# Searching films with (10-10) faces for a crystal with a chosen electron affinity

Which of 8 films with (10-10) faces has an electron affinity of 4.441 eV, within 0.100 eV? To find out, the electron affinity is calculated with PBEsol in GPAW, one candidate at a time. The geometry of each crystal came from an earlier relaxation with r2SCAN, a method other than the one used for the values here. Previous calculations supply the starting point here, namely the band gap of each candidate:

```
candidate,crystal structure,film,band gap (eV)
KAlMo2O8(10-10),P-3m1,4.9 Å,0.4
Cd3TeSe2(10-10),P6_3mc,11.4 Å,0.9
ZnHgS2(10-10),P6_3mc,3.4 Å,1.4
ZnO(10-10),wurtzite,8.5 Å,1.0
KBiS2(10-10),R-3m,7.2 Å,0.2
HgSe(10-10),P3_121,6.2 Å,1.1
SiC(10-10),wurtzite,"16.0 Å, H-capped",2.5
BN(10-10),wurtzite,6.6 Å,4.3
```

For films with (10-10) faces, previous calculations show that those with a larger band gap usually have a smaller electron affinity, and the search makes use of this trend. To start with, BN(10-10) is calculated and gives 1.449 eV. That is too low, so the next candidate should have a smaller band gap: HgSe(10-10), with 1.1 eV. It gives 4.499 eV. The result sits close enough to the target to settle the matter, and the search ends with this crystal after two runs.